We have 11 crystals that contain cobalt and want one whose Young's modulus is 162.42 GPa, give or take 4.00 GPa. We calculate the Young's modulus for one candidate after another with PET-OMat-S in UPET.

We know the volume per atom of every candidate from earlier calculations. The table shows them.

```
candidate	volume per atom (Å³)
Fe3Co2Ni3 (Pm)	10.63
Fe2Co3Ni2Pt (R3m)	11.67
InCo3O6 (R3)	9.69
Fe3CoPd3 (Cm)	13.44
VCoPt2Si4 (Pm)	14.18
Co3C (R-3c)	9.64
CoNiPt6Si4Ge4 (Cm)	15.22
ZnCo (NiAs type)	12.25
Al5Co3 (Pm)	12.90
MnFe2CoPd2 (P2/m)	13.51
Mn4Co2SiSn (P-4m2)	12.27
```

Earlier results for crystals that contain cobalt show that those with a larger volume per atom mostly have a lower Young's modulus. We use that to pick which candidate to try.

We try InCo3O6 first and find 251.02 GPa.

Since we're above the target, we try Fe3CoPd3, with its larger volume per atom of 13.44 Å³. It gives 124.44 GPa.

We take a linear estimate through the last two results: a volume per atom of about 12.31 Å³. The best match left is Mn4Co2SiSn, at 12.27 Å³, which gives 222.81 GPa.

Fitting a straight line to the last two results, we land at a volume per atom of roughly 12.99 Å³. Among those left, Al5Co3 is closest with 12.90 Å³, and it gives 124.57 GPa.

We stop the search at this point. Every result so far, read together with the search rule, points to a volume per atom from 12.27 Å³ to 12.90 Å³. None of the remaining candidates sits in that interval. Of everything we computed, Al5Co3 comes closest with 124.57 GPa.